**Setting the biaxial strain in the (001) plane so that TiSi (rock salt) has the required Fermi velocity**

We seek the biaxial strain in the (001) plane at which TiSi (rock salt) has a Fermi velocity of 3.18 ×10⁵ m/s (tolerance 0.01 ×10⁵ m/s). The Fermi velocity is calculated with PBE, using GPAW. Only -1.5, -1, -0.5 and 0 % may be used as settings for the runs.

At 0 % the result is 3.23 ×10⁵ m/s. The first run, at the outermost setting, gave a value that is too high. With that, the search can only move in one direction. Next comes −1 %, with a result of 3.16 ×10⁵ m/s. A straight line through the last two runs reaches the target at about −0.71 %. The nearest available setting is −0.5 %, which gives 3.18 ×10⁵ m/s. That lies within the tolerance, and the search is complete after three runs.